Which of the crystals of space group R3m has the wanted minimum direct gap?

PBE calculations in FLEUR MaX-R8.1, done one candidate at a time, are used to find which of 13 crystals of space group R3m has a minimum direct gap within 0.1 eV of 2.5 eV. The structures were not relaxed with the method used for these calculations. They come from an earlier relaxation with LDA. The table gives the known mean atomic mass of every candidate.

\begin{tabular}{lr}
\hline
candidate & mean atomic mass (u) \\
\hline
GaIn3SbP3 & 78.61 \\
Al2AsP & 39.96 \\
ScNbCo2Sb2 & 83.21 \\
Al2Ga2InN5 & 37.83 \\
Cd2SeS & 83.96 \\
Hf2AgIrSn2 & 149.08 \\
ZnCdSe2 & 83.93 \\
GaAlN2 & 31.18 \\
BaTiO3 & 46.64 \\
Ga4InN5 & 46.37 \\
Al2BiSb & 96.18 \\
Ga2CS & 45.88 \\
GeSe & 75.80 \\
\hline
\end{tabular}

The choice is guided by earlier results for crystals of space group R3m, in which a higher mean atomic mass mostly goes with a smaller minimum direct gap.

Starting with Hf2AgIrSn2, we obtain 1.3 eV. The result lies below the target, so we pick Al2BiSb, whose mean atomic mass of 96.18 u is lower. Its result is 0.5 eV. This goes against the rule: Al2BiSb is further from the target, not closer. The mean atomic mass evidently does not decide everything, and the search goes on. Since the result is below the target, the next candidate should have a lower mean atomic mass. We choose GaAlN2 (31.18 u), which gives 2.9 eV. We next take Al2AsP, whose mean atomic mass of 39.96 u is closest to the linear estimate of 42.01 u from the last two results. It gives 2.2 eV. From a straight line through the two most recent results, the target corresponds to a mean atomic mass of about 36.20 u. The closest remaining crystal is Al2Ga2InN5 (37.83 u), with a result of 2.5 eV. That is within the tolerance, so the search ends with this crystal.